### A search among crystals of space group Fm-3m that contain silver for a given elastic constant C11

Among 11 crystals of space group Fm-3m that contain silver, a crystal is sought whose elastic constant C11 is 63 GPa, to within 3 GPa. For this purpose the elastic constant C11 is calculated candidate by candidate with PET-OMAD-S using UPET. For each candidate, the volume per atom has already been calculated. The values are given below.

\begin{tabular}{lr}
\hline
candidate & volume per atom (Å³) \\
\hline
AgW2O6 & 12.683 \\
Cs2AgBiBr6 & 35.001 \\
Rb2InAgBr6 & 31.995 \\
Cs2InAgCl6 & 27.963 \\
Cs2InAgBr6 & 32.522 \\
LiAg7 & 16.337 \\
Cs2AgAsBr6 & 31.688 \\
Ag3Au & 16.794 \\
K2InAgCl6 & 27.047 \\
K2InAgBr6 & 31.683 \\
Cs2AgSbCl6 & 29.554 \\
\hline
\end{tabular}

Earlier results for crystals of space group Fm-3m that contain silver show that those with a larger volume per atom mostly have a lower elastic constant C11. This is used to guide the choice of candidates.

As the first candidate, Cs2InAgCl6 is taken. Its elastic constant C11 comes out as 50 GPa. Since the value falls short of the target, a candidate with a smaller volume per atom is chosen, namely K2InAgCl6 (27.047 Å³). The calculation yields 53 GPa. The value is too low. The next candidate is therefore Ag3Au, whose volume per atom is smaller, at 16.794 Å³, and for which 115 GPa is obtained. The search closes without a crystal being identified. From the values computed so far and from the guiding rule, a volume per atom between 16.794 Å³ and 27.047 Å³ is indicated for the sought crystal. No candidate that remains untried lies within this range. The nearest value, 53 GPa, was found for K2InAgCl6.